### Pressure as a control of the volume per atom in Au2O3 (Fdd2)

For Au2O3 (Fdd2), we seek the pressure giving a volume per atom of 13.72 Å³, with a tolerance of 0.07 Å³, from PET-OMat-S calculations carried out in UPET 0.3.1. Calculations are available only at 0, 2, 4 and 6 GPa.

We begin at 0 GPa, which gives 13.84 Å³. The value so far is too high. Since pressure lowers the volume per atom, the next run used 2 GPa, which gave 13.49 Å³. The search ends unsuccessfully: 0 GPa and 2 GPa are neighbours whose results enclose 13.72 Å³, yet both miss the tolerance. Interpolating linearly gives about 0.7 GPa. Of the two, 0 GPa is closer, at 13.84 Å³.